Matching a required mean nearest-neighbour distance of LiVO2 (R-3m) through the strain along [0001] under uniaxial stress

The aim of this part was to find the strain along [0001] under uniaxial stress at which the mean nearest-neighbour distance of LiVO2 (R-3m) reached 2.0043 Å, within 0.0005 Å. To answer this, calculations were run with PBEsol in VASP. The only settings at which runs could be carried out were -3, -2, -1 and 0 %.

The first run, at 0 %, gave 2.0077 Å.

At this point the value was too high. From physics, stretching a crystal usually moves its atoms apart. Following this, -1 % was run next and gave 2.0043 Å. As this was close enough to 2.0043 Å, the search was finished.